We search 9 crystals that contain titanium for a formation energy of −3.24 eV/atom, within 0.09 eV/atom. The calculations use rMS-RPBEl in VASP 6.6.1. One candidate is done at a time. We start from known values. Earlier calculations give the following mean nearest-neighbour distance for the candidates:

| candidate | mean nearest-neighbour distance (Å) |
|---|---|
| ZrTiIrMo (F-43m) | 2.776 |
| Ti3Co4Ag (R-3m) | 2.465 |
| TiTaIrMo (F-43m) | 2.728 |
| Zr2HfTiO8 (C222) | 2.025 |
| TiIrWMo (F-43m) | 2.702 |
| Sc2TiN3 (P-3m1) | 2.198 |
| ZrTi2C3 (Immm) | 2.202 |
| Ti3Co4Pt (R-3m) | 2.419 |
| Zr2HfTiS2O6 (C2) | 2.030 |

For crystals that contain titanium, a larger mean nearest-neighbour distance mostly goes with a higher formation energy. We use this to pick the next candidate.

Start with Ti3Co4Pt. Result: −0.46 eV/atom. Since the result is too high, the next candidate has a smaller mean nearest-neighbour distance. This is Zr2HfTiO8, with 2.025 Å. Its result: −3.23 eV/atom. That is close enough to −3.24 eV/atom. This crystal is the answer.